We search 12 crystals that contain manganese for a transverse speed of sound of 1.65 km/s. The tolerance is 0.05 km/s. Candidates are calculated one at a time with SevenNet-0 in SevenNet.

Previous calculations already give one property for each candidate. That property is the mean nearest-neighbour distance. The table shows it.

| candidate | structure | mean nearest-neighbour distance (Å) |
|---|---|---|
| MnFe2Ni2Pt3 | Pmm2 | 2.5421 |
| MnFeCo2Pt4 | Pmm2 | 2.5859 |
| MnFeCo2Ni4 | Pmm2 | 2.4870 |
| Mn2ZnAl4Ni | Pmmm | 2.6040 |
| Mn4Co8Pb3Sb | Pm-3m | 2.6056 |
| TaNbMn4 | F-43m | 2.5511 |
| MnFe2Ni | P3m1 | 2.4398 |
| Mn2Mo | P6_3/mmc | 2.4511 |
| MnCo9PtRu | P3m1 | 2.4863 |
| MnCr2Sb3 | P-3m1 | 2.7319 |
| MnCu4HgGe2Te8 | Amm2 | 2.6227 |
| Mn5Al2 | R-3m | 2.4236 |

The trend holds within crystals that contain manganese. Earlier results link a larger mean nearest-neighbour distance to a lower transverse speed of sound in most cases. So the mean nearest-neighbour distance guides the choice.

Starting with MnFeCo2Ni4, we obtain 2.56 km/s.

Too high. The next choice is Mn4Co8Pb3Sb, whose mean nearest-neighbour distance is larger, at 2.6056 Å. Its result is 1.68 km/s.

This is the crystal we wanted. No further candidates are needed.